**The biaxial strain in the (001) plane that gives Ag8SnSe6 (Pmn2_1) a chosen density**

For Ag8SnSe6 (Pmn2_1), the density depends on biaxial strain in the (001) plane. The aim is a value of 6.751 g/cm³, within 0.008 g/cm³. The calculations are done with PBE in VASP. The settings at which a calculation may be performed are restricted to -1.5, 0, +1.5 and +3 %.

A first calculation at 0 % gives 6.699 g/cm³. So far the result was too low. It is known that stretching a crystal usually lowers its density. That pointed to -1.5 % as the next setting. The run gave 6.751 g/cm³. This result is within the tolerance. In total the search used two runs.